### Finding a target basal-plane lattice thermal conductivity at 300 K among crystals that contain arsenic

Among 11 crystals that contain arsenic, one with a basal-plane lattice thermal conductivity at 300 K of 47 W/(m K), within 2 W/(m K), is sought. Calculations use PET-OMAD-S in UPET 0.3.1, for one candidate at a time.

Earlier calculations give the Debye temperature of each candidate. The table lists these values.

| candidate | structure | elastic Debye temperature (K) |
|---|---|---|
| Ca2AsBr | R-3m | 260.0 |
| Al2InAs3 | I-4m2 | 298.8 |
| CaZn2As2 | P-3m1 | 315.2 |
| BAsO4 | I-4 | 508.6 |
| AlIn2As3 | I-4m2 | 260.1 |
| In2BiAs | I-42d | 172.9 |
| AlIn4As5 | R3m | 245.9 |
| CaMg2As2 | P-3m1 | 374.1 |
| AlAs | wurtzite | 361.4 |
| In2CuAsTe2 | I-4m2 | 200.1 |
| Al2Ga4As3P3 | P3m1 | 365.0 |

Among crystals that contain arsenic, earlier results link a higher Debye temperature to a higher basal-plane lattice thermal conductivity at 300 K in most cases. This guides the search.

We start with CaZn2As2. The calculated basal-plane lattice thermal conductivity at 300 K is 5 W/(m K). Too low. The next candidate should have a higher Debye temperature. BAsO4, at 508.6 K, gives 47 W/(m K). The crystal matches the target within the tolerance. The search ends.